# Search among crystals of four elements for a target maximum zone-centre phonon frequency without LO shift

Goal: find among 14 crystals of four elements a crystal whose maximum zone-centre phonon frequency without LO shift is 356.0 cm⁻¹, within 30.0 cm⁻¹. Each candidate was calculated separately with MACE-MPA-0 in MACE. For each candidate, the mean atomic mass was known beforehand:

```
candidate,structure,mean atomic mass (u)
RbLiTa2O6,R3m,55.0
NbSn2BiO6,Amm2,63.5
LiLa2ZnTl2,P-6m2,126.5
Al2GaIn2As5,Cm,72.8
Ge3Sb2Te3Se3,C2/m,98.3
Sc3AlIn3N7,Cm,43.2
Cs4SnPb3Br12,Im-3m,111.5
Sc2AlGaO6,R3,28.3
Sr2ScRuO6,R-3,41.7
Ca3Zr2HfO9,P-3m1,41.7
HfSi2SnO8,Cmmm,40.1
AlInFe2Co4,R-3m,61.2
ZrSi2SnC2,Imm2,48.4
RbLaMg4As4,P2/m,62.1
```

We used a trend from earlier results for crystals of four elements: those with a higher mean atomic mass mostly have a lower maximum zone-centre phonon frequency without LO shift.

The first candidate was Sc3AlIn3N7, and its maximum zone-centre phonon frequency without LO shift came out as 568.8 cm⁻¹.

Too high. The next candidate, RbLaMg4As4, had a higher mean atomic mass of 62.1 u and came out at 261.2 cm⁻¹.

A straight line through the last two results put the target at a mean atomic mass of about 56.3 u. The nearest remaining candidate was RbLiTa2O6 (55.0 u), which gave 891.4 cm⁻¹.

A linear estimate gave about 61.0 u for the mean atomic mass. The closest candidate left was AlInFe2Co4, with 61.2 u, and it came out at 345.0 cm⁻¹.

So this was the crystal in question, found after four runs.